## Tuning the band gap of BiSb3S6 (single layer) by changing the biaxial strain in its plane

For BiSb3S6 (single layer), we looked for the biaxial strain in its plane at which the band gap was 1.365 eV, give or take 0.009 eV. We ran GLLB-SC in GPAW at one setting after another. The structures used here came from an earlier relaxation with LDA. We could only run calculations at -0.8, 0, +0.8 and +1.6 %, so we limited the search to these settings.

As a starting point we chose -0.8 %. The result was 1.564 eV.

We had started at one end of the range, and the result there was already too high. Because no setting lay further out on that side, the search could only continue in the other direction. The next run used 0 % and returned 1.460 eV.

A straight line through the last two runs reached the target at about +0.73 %. The nearest setting available was +0.8 %, which gave 1.382 eV.

Still short of the target, we kept going in the same direction to +1.6 %. The result was 1.336 eV.

The search finished with no match. Between the neighbouring settings +0.8 % and +1.6 % the result passed through the target of 1.365 eV, but neither run came within the tolerance. The closer of the two was +0.8 %, which gave 1.382 eV. A straight line through both results reached the target at about +1.10 %.